## Data on CuAu2Pt3 (C2/m): thickness of a film with (100) faces and the resulting mean nearest-neighbour distance

The mean nearest-neighbour distance of CuAu2Pt3 (C2/m) is to be brought to 2.6643 Å, within 0.0040 Å, by adjusting the thickness of a film with (100) faces. Each setting is calculated with EAM using LAMMPS 22 Jul 2025. Calculations are available only at the following settings: 4.3, 8.6, 12.9 and 17.3 Å.

Starting at 4.3 Å, the result is 2.5886 Å.
With the first value too low at an end of the available range, all remaining settings lie on one side of it. Next comes 8.6 Å, at which the result is 2.6378 Å.
The last step went the right way but not far enough, so the next run is at 17.3 Å. It gives 2.6656 Å.
That is close enough to 2.6643 Å, and no further runs are made. In total three runs were needed.